# Finding the strain along [0001] under uniaxial stress that gives Si3GeC4 (P3m1) a wanted band gap

For Si3GeC4 (P3m1), we look for the strain along [0001] under uniaxial stress that brings the band gap to 2.917 eV, within 0.005 eV. Each setting is calculated with HSE06@PBE, using GPAW 26.7.0. Before these calculations, the structures had been relaxed with PBEsol. The calculations are limited to -1.5, -0.75, 0, +0.75 and +1.5 %, and no other settings are possible.

The first run, at 0 %, gives 2.894 eV. The result lies below the target. To find the direction, a second point is calculated at +1.5 %. It gives 2.834 eV. A linear estimate through the two latest runs points to about −0.57 %. Taking the nearest setting, −0.75 %, we obtain 2.915 eV. The result falls within the tolerance. No further runs are needed.